**Volume per atom of In2SbAs (P3m1) as a function of biaxial strain in the (0001) plane**

The target is a volume per atom of 33.957 Å³ for In2SbAs (P3m1), with a tolerance of 0.080 Å³. The setting varied is biaxial strain in the (0001) plane, and each point is calculated with PBE in SIESTA. Only 0, +1, +2 and +3 % can be used as settings for the runs.

A first calculation at 0 % returns 33.468 Å³.

Because stretching a crystal usually gives it more volume, a value that is too low points to +2 % as the next setting. That run gives 34.461 Å³.

The last two runs, joined by a straight line, point to about +1.0 %. At +1 %, the nearest setting available, the result is 33.962 Å³.

This meets the target within the tolerance, which ends the search.